## Identifying a crystal with a prescribed band gap among crystals of space group F-43m

The goal was to identify which of 10 crystals of space group F-43m has a band gap of 4.04 eV to within 0.20 eV. For this purpose, the band gap was calculated with LDA in SIESTA, one candidate after another.

The candidates and their mean nearest-neighbour distance, taken from earlier calculations, are summarised in the following table.

\begin{tabular}{lr}
\hline
candidate & mean nearest-neighbour distance (Å) \\
\hline
TiSiO4 & 1.65 \\
Hf5SiN8 & 1.98 \\
BeSO4 & 1.49 \\
Li2CuPb & 2.72 \\
LiScCo4Se8 & 2.38 \\
BaSrZrHfO6 & 2.22 \\
CsRbW4N12 & 2.11 \\
InCoCuPd & 2.60 \\
Li2InAu & 2.76 \\
BaSiSO6 & 1.85 \\
\hline
\end{tabular}

Among crystals of space group F-43m, earlier results indicate that a larger mean nearest-neighbour distance is mostly accompanied by a smaller band gap. This relation was used to select the next candidate.

The first candidate, BaSrZrHfO6, gives a band gap of 3.32 eV. As the value lies below the target, the search continued with CsRbW4N12, which has a smaller mean nearest-neighbour distance of 2.11 Å and gives 0.00 eV. The result for CsRbW4N12 did not follow the expected trend and moved away from the target, a reminder that the mean nearest-neighbour distance is not all that matters. The search went on from there. As the value lies below the target, the search continued with BeSO4, which has a smaller mean nearest-neighbour distance of 1.49 Å and gives 6.12 eV. Going by a linear estimate through the last two results, the target lies at a mean nearest-neighbour distance near 1.70 Å. Among the remaining crystals, TiSiO4 is closest with 1.65 Å, and it gives 4.16 eV. This crystal is therefore the one sought, and the search ended after four runs.